**Finding the pressure that gives Ge3SnSe2S2 (Imm2) a chosen density**

This part searches for a value of the pressure that brings the density of Ge3SnSe2S2 (Imm2) to 4.6 g/cm³. Results within 0.1 g/cm³ count as a match. The method is MACE-MPA-0, and the program is MACE 0.3.16. We were limited to runs at 0, 0.5, 1 and 2 GPa.

A first run is made at 0.5 GPa. It gives 4.8 g/cm³. So far the result is too high. Since pressure raises the density, the next setting should be 0 GPa. The run with 0 GPa gives 4.6 g/cm³. The result of 4.6 g/cm³ is within the tolerance. So the target is reached at 0 GPa. The search needed two runs.